Which crystal, of 11 crystals of space group Immm, reaches a formation energy of -2.32 eV/atom, within 0.08 eV/atom? Candidates are calculated singly with PBE+U in VASP. The table lists the known mean atomic mass for each candidate.

| candidate | mean atomic mass (u) |
|---|---|
| Gd3Ga8Pt3 | 115 |
| GdCr4Cu3O12 | 37 |
| Gd6GaRu2 | 135 |
| SrCaMn4O8 | 34 |
| SrGd2Pd6P6 | 82 |
| Eu2Mn3O5 | 55 |
| Gd3Ga9Pt2 | 106 |
| GdAl6Fe6 | 50 |
| Ba3Mn2O5 | 60 |
| GdMnGe2 | 89 |
| Ba2Co3O5 | 53 |

Earlier results for crystals of space group Immm suggest that a higher mean atomic mass usually comes with a higher formation energy. The search uses this.

Starting with GdCr4Cu3O12 gives -2.02 eV/atom.

Since the value is too high, SrCaMn4O8 is tried next for its lower mean atomic mass of 34 u. It gives -2.33 eV/atom.

This is the crystal that was looked for, so the search ends.